At which pressure does the density of YSbTe4 (P-6m2) come to 6.55 g/cm³, within 0.04 g/cm³? The search answers this with PBE calculations in VASP. Calculations are available only at 0, 1.5, 3 and 4.5 GPa.

The starting point is 0 GPa. There the value is 5.82 g/cm³.

A result that is too low calls for a change of setting. The change is chosen because pressure raises the density. 3 GPa is taken next. It yields 6.35 g/cm³.

A linear estimate from the last two runs puts the target near 4.1 GPa. The closest setting that can be used is 4.5 GPa. The run there gives 6.57 g/cm³.

The tolerance is met. The search took three runs in total.

The table below lists all runs described above, in the order in which they were made.

| pressure (GPa) | density (g/cm³) |
|---|---|
| 0 | 5.82 |
| 3 | 6.35 |
| 4.5 | 6.57 |